Calculations with LDA in GPAW 26.7.0 were used to find the biaxial strain in the (0001) plane that brings the mean nearest-neighbour distance of Ga3Sb2As (P3m1) to 2.555 Å within 0.001 Å. Within this data set, the setting takes the values 0, +1, +2 and +3 % only.

At 0 %, the first calculation yields 2.526 Å.

It is known that stretching a crystal usually moves its atoms apart. As the value so far is too low, the next run used +2 % and yielded 2.549 Å.

Moving on in the same direction to +3 % gives 2.555 Å.

With 2.555 Å at +3 %, the target of 2.555 Å is reached. The search took three runs.